Target electron affinity search across films with (11-20) faces that contain tellurium

Task: among 14 films with (11-20) faces that contain tellurium, locate one whose electron affinity lies within 0.03 eV of 3.27 eV. Each candidate gets its own HSE06@PBE calculation in GPAW 26.7.0. Before these calculations, another method, r2SCAN, relaxes the crystal structures. For each candidate, the band gap is already known from earlier calculations. The table collects these values.

| candidate | crystal structure | film | band gap (eV) |
|---|---|---|---|
| ZnCdTe2(11-20) | P3m1 | 4.4 Å | 3.19 |
| MgPbTeSe(11-20) | R3m | 4.3 Å | 2.57 |
| Cd2TeSe(11-20) | P3m1 | 8.9 Å | 2.17 |
| YTeCl(11-20) | P6_3mc | 8.5 Å | 2.78 |
| MgHgTe2(11-20) | R3m | 4.6 Å | 2.64 |
| MgHgTeSe(11-20) | R3m | 6.7 Å | 2.15 |
| Zn2TeS(11-20) | R3m | 4.0 Å | 3.61 |
| Ca2TeSe(11-20) | R3m | 7.1 Å | 3.02 |
| ZnCdTeSe(11-20) | R3m | 6.4 Å | 2.31 |
| Zn2HgTe3(11-20) | P3m1 | 4.4 Å | 2.63 |
| MgCd2Te2Se(11-20) | P3m1 | 4.5 Å | 3.03 |
| MgCdTe2(11-20) | R3m | 9.2 Å | 2.60 |
| Sn3TeSe2(11-20) | P-3m1 | 8.7 Å | 1.15 |
| MgZnTe2(11-20) | R3m | 8.8 Å | 2.86 |

Earlier results for films with (11-20) faces that contain tellurium show that those with a larger band gap mostly have a smaller electron affinity. This guides the choice of candidates. Starting candidate MgCd2Te2Se(11-20). Result: 3.12 eV. Below target, so a smaller band gap is next: YTeCl(11-20) (2.78 eV) gives 3.01 eV. This does not fit the rule of thumb: YTeCl(11-20) lands further from the target. Other things besides the band gap matter, so we keep searching. We need a higher value and turn to ZnCdTeSe(11-20), with a smaller band gap of 2.31 eV. It returns 3.65 eV. We fit a straight line to the last two results and find a band gap of about 2.59 eV. Among the rest, MgCdTe2(11-20) (2.60 eV) is nearest. It gives 3.41 eV. Too high. We pick MgHgTe2(11-20) with a larger band gap of 2.64 eV and obtain 3.26 eV. This crystal is the one the search looks for, so it stops here.